A worked search: the volume per atom of crystals of space group P-3m1

Which of 9 crystals of space group P-3m1 had a volume per atom of 21.65 Å³, within 0.30 Å³? To find out, we calculated the volume per atom of one candidate at a time, using LDA in VASP 6.6.1. For every candidate, the mean atomic mass was known in advance. It is given in the table below.

<table>
<tr><th>candidate</th><th>mean atomic mass (u)</th></tr>
<tr><td>Ga2PdSi2</td><td>60</td></tr>
<tr><td>Al2PdSi2</td><td>43</td></tr>
<tr><td>Ag5AuSn6</td><td>121</td></tr>
<tr><td>In2PdSi2</td><td>78</td></tr>
<tr><td>BaCa2Bi2</td><td>127</td></tr>
<tr><td>Co2IrSi6</td><td>53</td></tr>
<tr><td>MgBe2As2</td><td>38</td></tr>
<tr><td>CaMg2S3</td><td>31</td></tr>
<tr><td>In3Ni2</td><td>92</td></tr>
</table>

From earlier results we knew that, for crystals of space group P-3m1, the volume per atom mostly rose with the mean atomic mass. So when we needed a larger volume per atom, we looked at candidates with a higher mean atomic mass.

We started with Ga2PdSi2. Its volume per atom was 16.82 Å³. The result was below the target. We therefore picked In2PdSi2, with a higher mean atomic mass of 78 u, and got 19.78 Å³. The last two results defined a straight line, which met the target at a mean atomic mass of about 89 u. We chose In3Ni2 (92 u) as the closest match and obtained 16.79 Å³. Here the rule of thumb failed: the result for In3Ni2 was further from the target than before. Other things besides the mean atomic mass played a part, so we went on. We were below the target. Following the rule of thumb, we tried Ag5AuSn6, whose mean atomic mass of 121 u is higher. The result was 21.78 Å³. This crystal met the target of 21.65 Å³ within the tolerance, so we stopped.